## Searching crystals that contain cadmium for a target band gap

The goal is a band gap of 0.916 eV, within 0.090 eV, found among 12 crystals that contain cadmium. The band gap of each candidate is calculated in turn with HSEsol in VASP 6.6.1. All structures had been relaxed with PBE before these calculations.

For guidance, here is the known mean atomic mass of each candidate.

| candidate | structure | mean atomic mass (u) |
|---|---|---|
| BaCd2TeC | P3m1 | 100.35 |
| ZnCdO2 | P3m1 | 52.45 |
| MgZn2CdSn2O8 | Pm | 45.21 |
| Cd2SeS | Cm | 83.96 |
| In2CdSe4 | Aem2 | 93.99 |
| CdPtF6 | R-3 | 52.68 |
| ZnCd4Te5 | Imm2 | 115.30 |
| ZnCdTeSe | P3m1 | 96.09 |
| ZnCd3O4 | P-43m | 58.33 |
| MgCdSn2O6 | R3 | 47.01 |
| Cd4HgTe5 | Imm2 | 128.82 |
| BeCdTeSe | P3m1 | 82.00 |

Earlier results for crystals that contain cadmium show that those with a higher mean atomic mass mostly have a smaller band gap. We use this to choose the next candidate.

Candidate one is CdPtF6, which gives 4.134 eV.

Since the result is too high, we turn to Cd4HgTe5, which has a higher mean atomic mass (128.82 u). It gives 0.904 eV.

That matches 0.916 eV within the tolerance, so this is our crystal.